At which share of F replaced by Cl does the lattice parameter a of LiF (rock salt) reach 4.91 Å, within 0.05 Å? I answer this with PBEsol calculations in GPAW. My calculations cover 0, 25, 50, 75 and 100 % and nothing else.

The first run, at 0 %, gives 4.05 Å. The first run uses the setting at one end of the range and gives a value that is too low. Only settings on one side remain, so 25 % comes next. It gives 4.42 Å. Drawing a straight line through the last two results, I expect the target at about 58 %. At 50 %, the nearest setting, I get 4.69 Å. A straight line through the last two runs reaches the target at about 70 %. The nearest available setting is 75 %, which gives 4.91 Å. That is close enough to the target of 4.91 Å, and the search ends here.